The task was to find a crystal with an electron affinity of 4.114 eV, within 0.070 eV, among 11 films that contain aluminium. Calculations used PBEsol in VASP 6.6.1, one crystal after another. We started from earlier results. The table gives the band gap for each candidate.

```
candidate	crystal structure	film	band gap (eV)
Sc5Al5In10Sb4N16(010)	–	8 Å, Sb at the surface	0.9
AlB2AsP2(11-20)	P3m1	6.7 Å	0.3
Al2In2PN3(010)	Cm	3.5 Å	2.0
CaAlCuSb2(11-20)	P3m1	8.8 Å	0.5
GaAl3N4(010)	Cm	6.3 Å	2.5
Sc2Al5In3N10(11-20)	–	8 Å, Sc at the surface	1.7
Sc2AlGaN4(11-20)	P3m1	5.0 Å	1.7
AlInSbP(11-20)	R3m	10.5 Å	0.3
AlInP2(010)	Pmc2_1	20.8 Å	1.3
AlIn2AsP2(11-20)	P3m1	8.2 Å	1.2
GaAlN2(100)	Pca2_1	10.9 Å	2.2
```

Among films that contain aluminium, a larger band gap had mostly gone with a smaller electron affinity in earlier results. We used this to choose.

A first calculation on AlInP2(010) gave an electron affinity of 3.989 eV.

That was too low. So a crystal with a smaller band gap came next: AlIn2AsP2(11-20), with 1.2 eV. It gave 4.068 eV.

That was within the tolerance, so this crystal was the one sought. No more crystals were tried.